**Selection from crystals of four elements by formation energy**

We search 14 crystals of four elements for one with a formation energy of -2.12 eV/atom to within 0.10 eV/atom, computing each candidate in turn with SevenNet-0 in SevenNet 0.13.0.

The table lists the volume per atom for every candidate, taken from previous calculations.

```
candidate,volume per atom (Å³)
LuAlIn2O6 (P4/mmm),12.985
YSc2B2N5 (Immm),10.705
KLiTa2O6 (Cmmm),12.701
LaSc2BiO6 (P4/mmm),13.508
La2Cu2PbO6 (I4/mmm),13.826
Co2NiRuSi8 (R3m),13.548
Al2GeSnO6 (R3),10.495
HfTi2NbO8 (C222),12.893
HfZn2SiO6 (R3),10.254
MgCd3Se2S2 (Amm2),27.266
SiGeN2O (P2_1),13.205
Nb2Al5Cu2Rh5 (P4mm),14.053
AlIn3Sb2P2 (Cm),29.509
ZrHf2SnO8 (Pmmm),12.831
```

Prior data on crystals of four elements link a larger volume per atom with a higher formation energy in most cases. This relation directs the search.

1. The first candidate is MgCd3Se2S2, with a formation energy of -0.80 eV/atom.
2. The result exceeds the target. We turn to Nb2Al5Cu2Rh5, whose volume per atom is smaller at 14.053 Å³, and obtain -0.70 eV/atom.
3. The result for Nb2Al5Cu2Rh5 moved away from the target, against the rule of thumb, so volume per atom does not account for everything. To lower the result, the search moves to a smaller volume per atom with HfZn2SiO6 (10.254 Å³), which gives -2.36 eV/atom.
4. The last two results, joined by a straight line, point to a volume per atom of roughly 10.803 Å³. YSc2B2N5, with 10.705 Å³, is nearest among those left and returns -0.54 eV/atom.
5. The value is too high. Next comes Al2GeSnO6, with a smaller volume per atom of 10.495 Å³, giving -2.07 eV/atom.

After five runs, this crystal is identified as the one sought.